We search for the share of Ag replaced by Au that sets the density of MgAgSb (half-Heusler) to 6.17 g/cm³ within 0.10 g/cm³. Each run uses PBEsol in VASP 6.6.1. Calculations are available only at 0, 25, 50, 75 and 100 %.

The first run, at 25 %, gives 6.79 g/cm³. This is above the target. We probe a second setting, 50 %, to find the trend. The result is 7.35 g/cm³. The change moved away from the target. The next run is on the opposite side, at 0 %. This yields 6.23 g/cm³. The target is met at 0 %, with 6.23 g/cm³. The search used three runs in total.